Locating the biaxial strain in the (0001) plane at which Si3GeSn4 (R3m) reached the desired mean nearest-neighbour distance

For Si3GeSn4 (R3m), the aim was to find the biaxial strain in the (0001) plane at which the mean nearest-neighbour distance came to 2.5825 Å, to within 0.0006 Å. This was done by calculations with GFN1-xTB, using tblite. No settings other than -1, -0.5, 0, +0.5 and +1 % could be used for the runs.

The search began at 0 %, where the value came out at 2.5858 Å. So far the result had been too high. It is known that stretching a crystal usually moves its atoms apart. The search therefore moved to -1 %, and this gave 2.5799 Å. By a linear estimate through the last two points, the target lay at about -0.56 %. At -0.5 %, the nearest setting that could be used, the result was 2.5827 Å. This result met the target of 2.5825 Å within the tolerance, which ended the search after three runs.